I wanted the biaxial strain in the (001) plane at which VWSi2Ge2 (P4/mmm) has an in-plane stress of −6.007 GPa, to within 0.900 GPa. To find it, I ran r2SCAN in VASP. The only settings available for runs are -2, -1, +1 and +2 %.

I began with +1 % and got 3.962 GPa.

The result so far is too high. Since more stretching needs more tensile stress, I moved to −1 %, which gives −4.246 GPa.

Still short of the target in the same direction. At −2 % the result is −8.829 GPa.

Result of the search: no setting fits. −6.007 GPa falls between the results for the neighbouring settings −2 % and −1 %, outside the tolerance of both. Closest is −1 % (−4.246 GPa). A straight line through the two results crosses the target at about −1.4 %.